## Searching crystals that contain iodine for a target maximum zone-centre phonon frequency without LO shift

The question here is which of the 14 crystals that contain iodine comes to a maximum zone-centre phonon frequency without LO shift of 820.52 cm⁻¹, to within 10.00 cm⁻¹. Calculations are done one candidate at a time, with LDA in VASP 6.6.1. The table below lists the mean nearest-neighbour distance of each candidate, taken from earlier calculations.

```json
[
  {"candidate": "InAgAsI", "structure": "R3m", "mean nearest-neighbour distance (Å)": 2.58},
  {"candidate": "MgI2", "structure": "R-3m", "mean nearest-neighbour distance (Å)": 2.88},
  {"candidate": "LiICl2", "structure": "R-3m", "mean nearest-neighbour distance (Å)": 2.31},
  {"candidate": "Zn2IBr3", "structure": "P-6m2", "mean nearest-neighbour distance (Å)": 2.53},
  {"candidate": "NaIO4", "structure": "I4_1/a", "mean nearest-neighbour distance (Å)": 1.89},
  {"candidate": "Cs2SnPbI6", "structure": "Pmc2_1", "mean nearest-neighbour distance (Å)": 3.23},
  {"candidate": "CsBa2PI2", "structure": "P-6m2", "mean nearest-neighbour distance (Å)": 3.39},
  {"candidate": "CsSnI2Br", "structure": "P4/mmm", "mean nearest-neighbour distance (Å)": 3.18},
  {"candidate": "Rb2ICl", "structure": "R-3m", "mean nearest-neighbour distance (Å)": 3.31},
  {"candidate": "Na3ICl2", "structure": "P-6m2", "mean nearest-neighbour distance (Å)": 2.85},
  {"candidate": "RbPbIBrCl", "structure": "Pmmm", "mean nearest-neighbour distance (Å)": 3.10},
  {"candidate": "Cs2ZrI5Br", "structure": "I4mm", "mean nearest-neighbour distance (Å)": 3.02},
  {"candidate": "Li3ICl2", "structure": "I4/mmm", "mean nearest-neighbour distance (Å)": 2.46},
  {"candidate": "Cd2IBr3", "structure": "P-6m2", "mean nearest-neighbour distance (Å)": 2.68}
]
```

Among crystals that contain iodine, a larger mean nearest-neighbour distance has mostly gone with a lower maximum zone-centre phonon frequency without LO shift in earlier results. The search used this as a guide. First candidate: Zn2IBr3, 186.26 cm⁻¹. To bring the value up, a candidate with a smaller mean nearest-neighbour distance is needed. NaIO4, whose mean nearest-neighbour distance is 1.89 Å, gives 814.41 cm⁻¹. As this is close enough to the target of 820.52 cm⁻¹, no further crystals were examined.